We look for the biaxial strain in the (0001) plane that brings the maximum zone-centre phonon frequency without LO shift of Mg3BiSb (P3m1) to 235 cm⁻¹, within 1 cm⁻¹, using PBEsol calculations in the unnamed code. Only the settings -1.6, -0.8, 0, +0.8 and +1.6 % are available for runs.

The search starts at 0 %, which gives 240 cm⁻¹. Since the value is too high and the direction is not yet known, the next run is at -1.6 %. It gives 245 cm⁻¹. The last two runs give a linear estimate of about +1.60 %. At +1.6 %, the nearest available setting, the result is 234 cm⁻¹. This matches the target of 235 cm⁻¹ within the tolerance, so the search ends after three runs.